### Search over share of In replaced by Al for a target mean nearest-neighbour distance in InP (wurtzite)

Which share of In replaced by Al gives InP (wurtzite) a mean nearest-neighbour distance of 2.394 Å, within 0.006 Å? Runs with PBE in VASP 6.6.1 are used to find it. Runs are available only at 0, 16.7, 50, 83.3 and 100 %.

The first run, at 16.7 %, gives 2.494 Å. The value exceeds the target. With only one run the direction is unclear. At 50 %, the second run gives 2.426 Å.

The value moved toward the target but fell short. So the next run goes further, to 83.3 %. It gives 2.395 Å. The target of 2.394 Å is reached within the tolerance. The search ends here after three runs.